Using PBE in VASP, we search for the strain along a shortest lattice vector under uniaxial stress at which the minimum optical phonon frequency of WS2 (single layer) equals 281.63 cm⁻¹, give or take 0.70 cm⁻¹. Calculations are available only at 0, +1.5, +3 and +4.5 %, so the answer has to be one of these settings.

The first run, at 0 %, gives 287.04 cm⁻¹. Too high at the outermost setting: the remaining candidates all lie on one side. Moving to +1.5 %, we obtain 283.50 cm⁻¹. Still short of the target, we push on to +3 %, where the result is 279.91 cm⁻¹. Here the search finds no suitable setting. 281.63 cm⁻¹ falls between the results of +1.5 % and +3 %, two neighbouring settings, and both lie outside the tolerance. The closest result is that of +3 %, namely 279.91 cm⁻¹, and a linear interpolation suggests +2.3 %.